Target: an electron affinity of 2.23 eV, within 0.08 eV. Candidates: 15 films that contain silicon. Method: r2SCAN in the unnamed plane-wave code, one candidate per run. Earlier calculations give the band gap of each candidate:

```
candidate	crystal structure	film	band gap (eV)
SiSn(010)	Cm	4.2 Å, H-capped	2.0
Mg4SiGe(101)	P4/mmm	14.5 Å	0.6
Ag2HgSiTe4(100)	I-42m	6.3 Å	1.2
Ti2Pt2SiGe(11-20)	R3m	8.3 Å	0.2
CdSiP2(110)	I-42d	10.0 Å	1.2
Sr2HfSiO6(110)	Fm-3m	5.5 Å	2.0
Si2GeSnC2(100)	I-4m2	3.5 Å	0.5
SiC(10-10)	wurtzite	21.4 Å, H-capped	2.8
Sc2TiSiO7(010)	Cm	4.3 Å	3.7
Al8SiSnC4(11-20)	–	7 Å, Sn at the surface	0.3
CdSiN2(010)	Pna2_1	16.7 Å	1.9
SnGeSiC(11-20)	R3m	3.8 Å	1.1
Si3GeSnC3(11-20)	P3m1	8.3 Å	0.3
CdAg2SiS4(100)	I-42m	11.0 Å	1.4
Ag2SiSe3(100)	Cmc2_1	12.0 Å	1.6
```

Earlier results for films that contain silicon show that a larger band gap mostly goes with a smaller electron affinity. This guides the choice.

1. The first candidate is Ag2HgSiTe4(100). Its electron affinity comes out at 4.14 eV.
2. Since the value is too high, we try Sc2TiSiO7(010). Its band gap of 3.7 eV is larger. The result is 1.82 eV.
3. Below the target, the search moves to a smaller band gap and takes SiSn(010) (2.0 eV). This gives 3.05 eV.
4. The last two results suggest, by a linear estimate, a band gap of about 3.1 eV. SiC(10-10) is closest among those left, at 2.8 eV. It yields 2.28 eV.

The target is met by SiC(10-10), at 2.28 eV. In total, we made four runs.